To identify which of 11 crystals of space group R-3m that contain bromine reaches a band gap of 2.165 eV, within 0.100 eV, the candidates are calculated in turn with PBE in FLEUR. Prior to these calculations, the structures had been relaxed with PBEsol. Known values of the mean atomic mass are given for all candidates in the following table.

```json
[
  {"candidate": "Ga2SbBr", "mean atomic mass (u)": 85.28},
  {"candidate": "K2BrCl", "mean atomic mass (u)": 48.39},
  {"candidate": "Cs2Pb2Br3Cl3", "mean atomic mass (u)": 102.63},
  {"candidate": "Li3AgBr4", "mean atomic mass (u)": 56.04},
  {"candidate": "Na5BrCl4", "mean atomic mass (u)": 33.67},
  {"candidate": "Li5BrCl4", "mean atomic mass (u)": 25.64},
  {"candidate": "K5BrCl4", "mean atomic mass (u)": 41.72},
  {"candidate": "In2BrCl", "mean atomic mass (u)": 86.25},
  {"candidate": "Tl2BrCl", "mean atomic mass (u)": 131.03},
  {"candidate": "NaAgBr2", "mean atomic mass (u)": 72.67},
  {"candidate": "Na2BrF", "mean atomic mass (u)": 36.22}
]
```

The choice is guided by earlier results for crystals of space group R-3m that contain bromine, in which those with a higher mean atomic mass mostly have a smaller band gap. A band gap of 4.309 eV is obtained for the first candidate, Na5BrCl4. The value lies above the target. The next candidate, Ga2SbBr, has a higher mean atomic mass (85.28 u) and yields 0.000 eV. With a straight line through the last two results, the target is placed at a mean atomic mass of about 59.35 u. Of the candidates left, Li3AgBr4 is nearest, at 56.04 u, and the result is 3.036 eV. Linear estimation from the last two results gives a mean atomic mass of about 64.43 u. The nearest remaining candidate, NaAgBr2 (72.67 u), is calculated and gives 2.154 eV. The crystal sought is thus found after four runs.